Finding the pressure that gives TiVSi4 (F222) a chosen volume per atom

The task is to find the pressure at which TiVSi4 (F222) has a volume per atom of 12.77 Å³, to within 0.02 Å³. The calculations use MACE-MPA-0 in MACE 0.3.16. Only the following settings are available for runs: 0, 1.5, 3 and 6 GPa.

The first run, at 0 GPa, gives 13.22 Å³. Because pressure lowers the volume per atom, a result that is too high points toward 3 GPa. Running at 3 GPa, we obtain 12.98 Å³. From a straight line through the last two points we estimate 5.6 GPa. The closest setting available is 6 GPa, giving 12.77 Å³. We have reached the target of 12.77 Å³ within the tolerance, which ends the search.